Matching a target density within a set of crystals of space group I4/mmm that contain tungsten

Among 14 crystals of space group I4/mmm that contain tungsten, we look for one with a density of 18.3 g/cm³ within 0.4 g/cm³, calculating the density with PBE in VASP for one candidate at a time. For all candidates, the mean atomic mass is known in advance, as the following table shows.

```
candidate,mean atomic mass (u)
CdW2,160
Hf3WSi2,129
Li2WN2,45
NbW2,154
Ta4W,182
HfW2Te2,160
W,184
Al2W3,121
Ti3W,82
W2Sn,162
W3Si,145
SrW3,160
Ti4W,75
W2MoC4,73
```

Earlier results for crystals of space group I4/mmm that contain tungsten show that those with a higher mean atomic mass mostly have a higher density. This guides the choice of candidates. For the first candidate, W2Sn, the calculation yields 15.3 g/cm³. Since the result is too low, the next candidate has a higher mean atomic mass. We choose W (184 u) and obtain 18.5 g/cm³. The result matches the target within the tolerance, which identifies this crystal as the one sought.